## Picking one of the sheets that contain bismuth by its energy above the bulk

We have 12 sheets that contain bismuth. We want one with an energy above the bulk of 0.28 J/m², give or take 0.03 J/m². Each candidate is calculated in turn with PET-MAD-S 1.6+D3(BJ) in UPET 0.3.1.

Earlier calculations give the mean nearest-neighbour distance of each candidate. The table lists these values.

| candidate | form | mean nearest-neighbour distance (Å) |
|---|---|---|
| BiSbI6 | single layer | 3.0396 |
| BiSb3Te2Se4 | 2 layers | 2.8339 |
| Tl2Pt4Bi3I3 | single layer | 2.7527 |
| AgBiAsCl | 4 layers | 2.7112 |
| Bi3SbTe6 | 3 layers | 3.0487 |
| BiSb3Te5Se | single layer | 2.9824 |
| BiTeI | 3 layers | 3.1149 |
| CdBiClO2 | 2 layers | 2.2177 |
| Bi2Te3 | single layer | 3.0926 |
| BiSbTe3 | single layer | 3.0013 |
| AgBiPCl | 3 layers | 2.6731 |
| Bi2TeSe2 | single layer | 2.9325 |

For sheets that contain bismuth, mean nearest-neighbour distance and energy above the bulk tend to move in opposite directions. A larger mean nearest-neighbour distance mostly means a lower energy above the bulk. This trend steers the search.

We start with Bi3SbTe6. The result is 0.34 J/m². We are above the target. We pick a crystal with a larger mean nearest-neighbour distance. That is BiTeI, with 3.1149 Å, and it gives 0.30 J/m². This is the crystal we were looking for. Its result matches the target, 0.28 J/m².